Finding the biaxial strain in the (11-20) plane at which Si3GeSnC3 (P3m1) reaches a given mean nearest-neighbour distance

At which biaxial strain in the (11-20) plane does the mean nearest-neighbour distance of Si3GeSnC3 (P3m1) come to 2.012 Å, to within 0.002 Å? We answer this question with PET-OMat-S calculations in UPET. Runs may be carried out at -1.2, 0, +1.2 and +2.4 %, and at no other settings.

The first run, at −1.2 %, gives 1.982 Å. Because stretching a crystal usually moves its atoms apart, a result that is too low tells us on which side of the current setting to look. The next run uses +1.2 % and yields 2.006 Å. The last step went in the right direction but not far enough, so we go further, to +2.4 %. This gives 2.013 Å. This lies within the tolerance of the target, and the search ends here after three runs. For reference, interpolation between the runs gives about +2.23 % as the setting for exactly 2.012 Å.